The aim is to find the strain along [11-20] under uniaxial stress at which SiC (P3m1) reaches a transverse strain of 0.119 %, to within 0.020 %. We use PET-MAD-S 1.6 calculations, run in UPET 0.3.1. We can only run the calculation at -1.6, -0.8, +0.8 and +1.6 %.

The first run, at -1.6 %, gives 0.245 %.

With the value too high at this point, the physics helps: a crystal that is stretched in one direction usually shrinks across it. Following that, the next setting is +0.8 %, which gave -0.126 %.

A linear estimate based on the last two runs gives about -0.78 %. The closest available choice is -0.8 %, which yields 0.122 %.

We have our answer: -0.8 %, with a result of 0.122 %. That took three runs.

Below is the full list of runs described so far, in the order in which they were made.

```
strain (%)  transverse strain (%)
-1.6                        0.245
0.8                        -0.126
-0.8                        0.122
```